The volume per atom of W4Te3Se5 (P3m1) depends on the biaxial strain in the (0001) plane. We seek the setting that gives 23.1 Å³, within 0.1 Å³, using calculations with rev-vdW-DF2 in Quantum ESPRESSO. The admissible settings for a run are -1, 0, +1 and +2 %. No other values can be treated.

The calculation at 0 %, our starting point, gives 22.4 Å³. We know from physics that stretching a crystal usually gives it more volume. With the present value too low, the appropriate next setting is +1 %, and the calculation there gives 22.7 Å³. Drawing a straight line through the two most recent points, we expect the target at roughly +2.3 %. The closest setting we can use is +2 %. It gives 23.1 Å³. This meets the target: at +2 % the value is 23.1 Å³, which agrees with 23.1 Å³ within the tolerance. In all, three runs were needed.